Screening crystals of space group P4/mmm for a chosen value of the maximum zone-centre phonon frequency without LO shift

Using PBE in GPAW, we calculate the maximum zone-centre phonon frequency without LO shift of 14 crystals of space group P4/mmm one at a time until one comes to 143.4 cm⁻¹, within 20.0 cm⁻¹.

For each candidate the mean atomic mass is known in advance, as shown in the following table.

| candidate | mean atomic mass (u) |
|---|---|
| Rb5ICl4 | 69.60 |
| ZnPt | 130.23 |
| Al2NiRu | 53.43 |
| FeGe2 | 67.03 |
| FeSn2 | 97.75 |
| TiVC2 | 30.71 |
| TaVC2 | 63.98 |
| Al3Cu | 36.12 |
| AlGaCo2 | 53.64 |
| Tl5ICl4 | 129.06 |
| CuRu | 82.31 |
| TaO2F | 57.99 |
| FeSi2 | 37.34 |
| Al2CoRh | 53.95 |

Among crystals of space group P4/mmm, a higher mean atomic mass has mostly gone together with a lower maximum zone-centre phonon frequency without LO shift in earlier results, and we use this to choose.

1. Our first choice is CuRu. Its maximum zone-centre phonon frequency without LO shift is 240.2 cm⁻¹.
2. The value exceeds the target, so we turn to a crystal with a higher mean atomic mass. For FeSn2, at 97.75 u, the result is 181.8 cm⁻¹.
3. That is too high, so next we take a crystal with a higher mean atomic mass: Tl5ICl4, whose mean atomic mass is 129.06 u. It gives 159.9 cm⁻¹.

So this crystal is the answer, matching 143.4 cm⁻¹ closely enough.